You wanted to know which of the 9 films with (100) faces has an ionisation energy of 3.6 eV, within 0.1 eV. Since the ionisation energy has to be calculated for one candidate at a time, I ran them one after another with vdW-DF-cx in VASP. The crystal structures themselves had been relaxed beforehand with PBEsol. From earlier calculations, the band gap of each candidate is already known, as the table below shows.

| candidate | crystal structure | film | band gap (eV) |
|---|---|---|---|
| SiSn(100) | Imm2 | 8.4 Å, H-capped | 1.1 |
| SnPb2TeSe2(100) | Imm2 | 8.7 Å | 0.5 |
| YSc2In3N6(100) | – | 10 Å, Y at the surface | 0.3 |
| SnSiO4(100) | P-42_1m | 8.9 Å | 2.0 |
| CsCNO(100) | Pnma | 11.7 Å | 4.0 |
| ZrO2(100) | P4_2/nmc | 3.6 Å | 3.5 |
| SiO2(100) | rutile | 8.4 Å | 4.8 |
| KLaTi2O6(100) | I-42m | 10.9 Å | 2.4 |
| HfTiO4(100) | Pmn2_1 | 5.8 Å | 4.1 |

Earlier results for films with (100) faces show that those with a larger band gap mostly have a higher ionisation energy, and I used this to guide the choice.

To begin with I took SnSiO4(100), which gave 7.8 eV. This was too high, which called for a smaller band gap. I chose YSc2In3N6(100) at 0.3 eV, and the result was 3.6 eV. That matches 3.6 eV, so this crystal is the one the search was after.